### Tuning the lattice parameter b of Ta5NbC6 (Pmmm) by share of Ta replaced by Cr

Objective: find the share of Ta replaced by Cr at which the lattice parameter b of Ta5NbC6 (Pmmm) reaches 4.3687 Å within 0.0100 Å. Each run is a PBEsol calculation in VASP. Runs are available only at the following settings: 0, 40, 60, 80 and 100 %.

Starting at 60 %, the result is 4.2818 Å. Result too low. To establish the direction, the next run is at 40 %: 4.3654 Å. The result agrees with the target of 4.3687 Å within the tolerance. The search is complete after two runs.